To determine at which pressure the minimum optical phonon frequency of FeNi3 (Cu3Au type) comes to 310.0 cm⁻¹ (within 1.0 cm⁻¹), we performed a series of EAM calculations with LAMMPS. Runs can be carried out only at 0, 2.5, 5 and 7.5 GPa, with no intermediate settings.

A first calculation at 5 GPa gives a value of 302.3 cm⁻¹. This falls below the target, so a second run at 7.5 GPa was needed to see which way to proceed, and it gives 310.3 cm⁻¹.

This agrees with the target of 310.0 cm⁻¹ within the tolerance, and the search therefore ends here. An exact value of 310.0 cm⁻¹ would correspond, by interpolation, to about 7.41 GPa.